We determine, with PBE calculations in VASP 6.6.1, the biaxial strain in the (0001) plane that brings the in-plane stress of Sc3InO6 (R3) to −3.2 GPa within 0.7 GPa. The available settings are limited to -2, -1, +1 and +2 %.

At +1 %, the first run yields 3.3 GPa.

Given that more stretching needs more tensile stress and that the present value is too high, the next run uses −2 %. Its result is −6.9 GPa.

A linear estimate from the last two runs places the target near −0.9 %. The closest setting that can be run is −1 %, and it gives −3.4 GPa.

With this result inside the tolerance, the search is complete after three runs.